To find the strain along [001] under uniaxial stress that brings the birefringence of BeS (zinc blende) to -0.0089 (within 0.0010), I ran a series of PBEsol+D3(BJ)-ATM calculations with the unnamed code. You can't pick an arbitrary value here. Runs are possible only at -3, -2, -1 and 0 %.

The run at 0 % is the starting point, and it yields 0.0000. Too high on the first try, and that try was already at one end of the range. So the remaining candidates all lie on one side, and the next run uses -2 %, giving -0.0189. Fitting a straight line to the last two runs suggests -0.9 %. The closest setting on offer is -1 %, and the result is -0.0092. That meets the target within the tolerance, and the search ends here.